Screening of films with (100) faces for a given band gap

From a set of 11 films with (100) faces, a crystal with a band gap of 3.0 eV, within 0.1 eV, is to be found. For this, PBE calculations in VASP are carried out on one candidate after another. The mean nearest-neighbour distance of each candidate is known from earlier calculations and is listed below.

| candidate | crystal structure | film | mean nearest-neighbour distance (Å) |
|---|---|---|---|
| MgNb2O6(100) | P-42_1m | 7.1 Å | 1.89 |
| ScTaO4(100) | Cmmm | 13.4 Å | 1.93 |
| GaSb(100) | I-4m2 | 11.1 Å | 2.90 |
| Ga4InAs5(100) | Imm2 | 4.1 Å | 2.45 |
| SrTiO3(100) | I4/mcm | 11.1 Å | 2.00 |
| ZrTiO4(100) | C2/m | 10.3 Å | 1.98 |
| CoRuSi2(100) | – | 9 Å, Ru at the surface | 2.32 |
| HfTiO4(100) | I-4m2 | 3.9 Å | 1.90 |
| PtIr(100) | C2/m | 9.0 Å | 2.69 |
| TaV(100) | P2_1/m | 5.5 Å | 2.57 |
| Sr2ZrSnO6(100) | I4/m | 11.6 Å | 2.14 |

In earlier results for films with (100) faces, the mean nearest-neighbour distances and band gaps mostly move in opposite directions: a larger mean nearest-neighbour distance goes with a smaller band gap. The search draws on this.

The first calculation concerns Ga4InAs5(100). Its band gap comes out at 1.5 eV. As the value is too low, a candidate with a smaller mean nearest-neighbour distance is selected, namely ZrTiO4(100), with 1.98 Å. Its result is 2.0 eV. Because the result lies below the target, the choice falls on a crystal with a smaller mean nearest-neighbour distance, namely MgNb2O6(100) (1.89 Å). The calculated value is 2.9 eV. This crystal is therefore the one sought, and the search ends here.